**A target surface energy among films with (11-20) faces**

There are 12 films with (11-20) faces to choose from, and the target is a surface energy of 0.81 J/m², within 0.02 J/m². Each candidate gets its own PET-MAD-S 1.6+D3(BJ) calculation in UPET.

Each candidate's mean nearest-neighbour distance has been calculated before, and the values are listed below.

| candidate | crystal structure | film | mean nearest-neighbour distance (Å) |
|---|---|---|---|
| AlGa4P5(11-20) | R3m | 7.7 Å | 2.33 |
| Al4SbAs3(11-20) | R3m | 4.1 Å | 2.42 |
| MgCd2O3(11-20) | P3m1 | 8.7 Å | 2.03 |
| CdHgTeS(11-20) | P3m1 | 8.9 Å | 2.56 |
| InAlSb2(11-20) | R3m | 4.5 Å | 2.66 |
| AlGaSbP(11-20) | R3m | 8.3 Å | 2.41 |
| Al4GaSb5(11-20) | R3m | 6.6 Å | 2.64 |
| Ga2AsP(11-20) | P3m1 | 7.8 Å | 2.35 |
| Al2GaP3(11-20) | P3m1 | 5.8 Å | 2.32 |
| In2CS(11-20) | P3m1 | 5.7 Å | 2.24 |
| AlIn2Sb2As(11-20) | P3m1 | 6.7 Å | 2.64 |
| InN(11-20) | wurtzite | 3.5 Å | 2.05 |

For films with (11-20) faces, earlier calculations suggest that the surface energy is mostly lower when the mean nearest-neighbour distance is larger. The choice of candidates follows that trend.

The search starts with AlGa4P5(11-20), which gives 1.06 J/m². Since the value is above the target, CdHgTeS(11-20) follows, its mean nearest-neighbour distance of 2.56 Å being larger. It returns 0.26 J/m². A straight line through the last two results puts the target at a mean nearest-neighbour distance of about 2.40 Å. Of the candidates left, AlGaSbP(11-20) comes nearest (2.41 Å), and it gives 0.78 J/m². Below the target, then. Next in line is Ga2AsP(11-20), chosen for its smaller mean nearest-neighbour distance of 2.35 Å, and it gives 0.82 J/m². This crystal fits, and the search ends here.